## Picking one of the crystals of space group P4/nmm that contain cadmium by its elastic constant C33

The goal is an elastic constant C33 of 134.7 GPa, within 3.0 GPa. The candidates are 9 crystals of space group P4/nmm that contain cadmium. We compute them one by one using PBEsol in VASP. From earlier calculations, we already know the formation energy of each candidate. Here they are.

| candidate | formation energy (eV/atom) |
|---|---|
| RbCdSb | -0.384 |
| KCdSb | -0.390 |
| CsCdSb | -0.409 |
| KCdAs | -0.413 |
| TiCd | -0.086 |
| RbCdP | -0.338 |
| HfCd | -0.106 |
| KCdBi | -0.321 |
| NaCdSb | -0.302 |

For crystals of space group P4/nmm that contain cadmium, a higher formation energy mostly goes with a higher elastic constant C33. That is what earlier results show. So it guides which candidate we pick.

First up is KCdSb, which gives 36.4 GPa.

The value is below the target. Next comes a crystal with a higher formation energy: TiCd, at -0.086 eV/atom. Its result is 136.0 GPa.

That result falls inside the tolerance. The search ends here with this crystal, after two runs.